**Selection from crystals of space group I-42m by formation energy**

The question was which of 11 crystals of space group I-42m has a formation energy of −1.16 eV/atom, within 0.10 eV/atom. The formation energy was calculated with PBEsol in VASP, for one candidate at a time.

Listed below is the volume per atom of each candidate, taken from earlier calculations.

```
candidate,volume per atom (Å³)
Na2SrGeS4,23.6
Cu3PTe4,25.0
K2CaSiO4,16.1
ScHf2AgO6,12.1
NaMg2AlSe4,26.2
Be2AlCuS4,16.1
KHf2SbO6,13.1
AlCd2AgSe4,26.1
V2FeCoNi6Pd6,12.4
BaCaTa2O6,13.1
LaTiAl2O6,10.0
```

The candidates were chosen with the help of earlier results for crystals of space group I-42m, in which a larger volume per atom mostly goes together with a higher formation energy. A value of −2.39 eV/atom was obtained for K2CaSiO4, the first candidate. Too low a result was obtained, and the next candidate, Na2SrGeS4, was picked for its larger volume per atom of 23.6 Å³. Its result is −1.16 eV/atom. The target of −1.16 eV/atom is met within the tolerance, so this crystal is the one that was sought.